The aim is to find the pressure at which BaTe (rock salt) has a band gap of 1.92 eV, to within 0.01 eV. The runs use SCAN in VASP. The choice is limited to 0, 1, 2 and 3 GPa. Settings in between can't be run.

Run one is at 0 GPa and yields 1.97 eV. Too high on the first run, at the edge of the range. Only one direction is left to search. With 2 GPa, the result is 1.86 eV. The linear estimate from the last two runs is about 0.9 GPa. The closest available setting is 1 GPa, and it gives 1.92 eV. So the setting is 1 GPa, giving 1.92 eV against a target of 1.92 eV. In total the search took three runs.

For reference, the full set of runs in the order they were done:

```
pressure (GPa)	band gap (eV)
0	1.97
2	1.86
1	1.92
```